This search concerns TiN (rock salt): which biaxial strain in the (001) plane gives a strain normal to the plane of -0.70 %, within 0.07 %? Each run is an r2SCAN calculation in VASP. The settings available for the runs are -1.5, -0.75, +0.75 and +1.5 %, and no others.

First setting: -1.5 %. Result: 0.74 %.
Our value is too high, and a crystal that is stretched in a plane usually gets thinner across it. The search therefore moves to +0.75 %, where we get -0.34 %.
Following a straight line through the two latest results, the target should lie near +1.50 %. The run at +1.5 %, the nearest setting, gives -0.66 %.
This meets the target of -0.70 % within the tolerance. The search is complete.